Finding a suitable ionisation energy among films that contain antimony

Which of 13 films that contain antimony has an ionisation energy of 4.71 eV, to within 0.03 eV? We calculate the ionisation energy for one candidate at a time, using PBE in Quantum ESPRESSO. Here is the band gap of each candidate, as found in earlier calculations.

```
candidate            crystal structure                    film  band gap (eV)
GaIn2SbP2(11-20)                  P3m1                   4.3 Å           1.57
Al2Ga2BiSbP2(11-20)                  –  8 Å, Bi at the surface           1.07
In5SbAsP3(11-20)                   R3m                   4.3 Å           1.58
ZnSb(100)                         Pbca                   9.4 Å           0.81
Na2BiSbO4(100)                      C2                   8.8 Å           1.82
Al2GaIn2Sb5(100)                  Imm2                   9.1 Å           0.84
Ga4SbAsP2(11-20)                     –  8 Å, As at the surface           1.25
GeSnSb2Te5(010)                     Cm                   6.2 Å           0.78
In3Sb2As(100)                    I-4m2                   9.2 Å           0.57
InB2Sb3(100)                      Imm2                   3.9 Å           0.97
NaSbSeS(11-20)                     R3m                   6.1 Å           0.73
In2SbP(11-20)                     P3m1                   6.7 Å           0.74
Al3Sb2As(11-20)                   P3m1                   6.4 Å           0.16
```

We can use earlier results for films that contain antimony here: those with a larger band gap mostly have a higher ionisation energy, so this guides the choice.

The search starts with GeSnSb2Te5(010), for which we obtain 4.53 eV. That falls short of the target, so we choose a candidate with a larger band gap, namely Al2Ga2BiSbP2(11-20) at 1.07 eV. The calculation gives 4.77 eV. Fitting a straight line to the last two results, we expect the target near a band gap of 1.00 eV. We try InB2Sb3(100), the nearest remaining candidate at 0.97 eV, and get 4.78 eV. Against the rule of thumb, InB2Sb3(100) takes us further from the target. This shows that band gap is not the only thing that matters, but we continue. Since the value is too high, we look for a smaller band gap. Al2GaIn2Sb5(100) has 0.84 eV, and its result is 4.70 eV. That is close enough to the target of 4.71 eV, so the search ends with this crystal.